A search among crystals that contain zinc for a chosen band gap

Among 13 crystals that contain zinc, we look for a band gap of 1.27 eV, within 0.10 eV. Calculations with LDA in CP2K 2026.2 test the candidates one after another. The structures were relaxed beforehand with PBEsol, a different method. The table lists the known mean atomic mass of each candidate:

```
candidate,mean atomic mass (u)
MgZn4Hg3S8 (Pm),71.50
MgZn6CdO8 (Cm),41.06
MgZn2CdO4 (Amm2),41.43
ZnSiN2 (Pna2_1),30.37
MgZn2O3 (P6_3mc),33.84
MnZnSe2 (P3m1),69.56
Zn3InAg3Sn (Pm),94.16
ZnPbB4 (Pmmm),52.64
Mn2ZnNi4Ge (C2/m),60.33
Y3ZnN (Pm-3m),69.22
Zn2CdS3 (P3m1),56.56
MgZn4O5 (R3m),36.58
Na2CaZnF6 (P4/mmm),26.54
```

The choice is guided by earlier results. In crystals that contain zinc, a higher mean atomic mass mostly comes with a smaller band gap.

The search begins with MnZnSe2. It gives 0.17 eV.

Too low. We move to a lower mean atomic mass and pick ZnPbB4 (52.64 u). The result is 0.00 eV.

For ZnPbB4, the value went the wrong way. So mean atomic mass alone does not decide the result. We continue. Since the value is too low, the next candidate should have a lower mean atomic mass. MgZn2O3, with 33.84 u, gives 1.24 eV.

The result matches 1.27 eV within the tolerance. The search among the crystals stops here.